At what pressure is the volume per atom of PtWS4 (P2/m) 18.903 Å³, to within 0.030 Å³? We find out with r2SCAN+rVV10 calculations in VASP 6.6.1. Runs are possible only at 0, 0.5, 1 and 1.5 GPa.

Starting at 0 GPa, the calculation returns 19.176 Å³. The current result is too high. It is known that pressure lowers the volume per atom. This points to 1 GPa, which gives 18.699 Å³. The linear estimate from the last two runs is about 0.57 GPa. We run at 0.5 GPa, the closest available setting, and get 18.921 Å³. The value falls within the tolerance. No further run is needed.